HSE06@PBE calculations with GPAW locate the biaxial strain in the (0001) plane giving SrMgSe2 (R-3m) a minimum direct gap of 3.49 eV (tolerance 0.02 eV). All crystal structures had been relaxed with PBEsol prior to these calculations. Calculations are available only at -1.5, -0.75, 0, +0.75 and +1.5 %.

The run at 0 % returns 3.30 eV.
This is too low, and one run does not show the direction, so a second run follows at −1.5 %. It gives 3.48 eV.
This meets the target of 3.49 eV within tolerance, ending the search after two runs.